There are 14 candidates, all crystals of space group R-3m that contain molybdenum. The goal is a density of states near the Fermi level of 0.83 states/eV per atom, with a tolerance of 0.03 states/eV per atom. Calculations use LDA in SIESTA, one crystal at a time.

Below, each candidate appears with its known mean atomic mass.

```json
[
  {"candidate": "WMo", "mean atomic mass (u)": 139.9},
  {"candidate": "MoB3", "mean atomic mass (u)": 32.1},
  {"candidate": "NiMo", "mean atomic mass (u)": 77.3},
  {"candidate": "TiMoC2", "mean atomic mass (u)": 42.0},
  {"candidate": "Nb2V2MoC5", "mean atomic mass (u)": 44.4},
  {"candidate": "CoRuMo4", "mean atomic mass (u)": 90.6},
  {"candidate": "CoPdMo2Si2", "mean atomic mass (u)": 68.9},
  {"candidate": "TiMo3N4", "mean atomic mass (u)": 49.0},
  {"candidate": "Al4NiRhMo2", "mean atomic mass (u)": 57.7},
  {"candidate": "Mo2SiC", "mean atomic mass (u)": 58.0},
  {"candidate": "TaMo3N4", "mean atomic mass (u)": 65.6},
  {"candidate": "NbMo", "mean atomic mass (u)": 94.4},
  {"candidate": "RuMoN2", "mean atomic mass (u)": 56.3},
  {"candidate": "Mo2N", "mean atomic mass (u)": 68.6}
]
```

Earlier results cover crystals of space group R-3m that contain molybdenum. In these, the density of states near the Fermi level is mostly higher where the mean atomic mass is higher. The search uses this as a guide. Candidate one is TiMo3N4. Result: 0.54 states/eV per atom. The result is too low. Next is CoPdMo2Si2, with a higher mean atomic mass (68.9 u). It gives 0.65 states/eV per atom. A straight line through the last two results puts the target at a mean atomic mass of about 101.5 u. Of the remaining candidates, NbMo comes nearest, at 94.4 u. It gives 0.83 states/eV per atom. This is the crystal sought. The search ends after three runs.